**Search among crystals of three elements for a given mean nearest-neighbour distance**

Target for this search: a mean nearest-neighbour distance of 2.4502 Å, within 0.0300 Å, among 12 crystals of three elements. The candidates are calculated one by one with SevenNet-0 in SevenNet.

The mean atomic mass of each candidate, known beforehand, is given in the table below.

```
candidate  structure  mean atomic mass (u)
Cu2PF          P-4m2                  44.3
Si5GeSn2       P-42m                  56.3
CsBiF4          R-3m                  69.6
Ti5SnN6         C2/m                  36.8
Ni3RuSi4          Pm                  48.7
ScZrC2          R-3m                  40.1
Y4PS3          Pm-3m                  60.3
NiCu2Se3       P-6m2                  70.4
Ga4AsP3           Cm                  55.8
Mn3Fe2Co3       R-3m                  56.7
ZnSiO3          Pnma                  28.3
LaGaHg         P-6m2                 136.4
```

Among crystals of three elements, a higher mean atomic mass has in earlier results mostly gone with a larger mean nearest-neighbour distance, and the selection is made accordingly. The search began with Ti5SnN6. Its mean nearest-neighbour distance came out as 2.1199 Å. Too low. Following the rule of thumb, CsBiF4 was chosen next for its higher mean atomic mass of 69.6 u, and it gave 2.4475 Å. This identifies the crystal in question, and no further candidates were examined.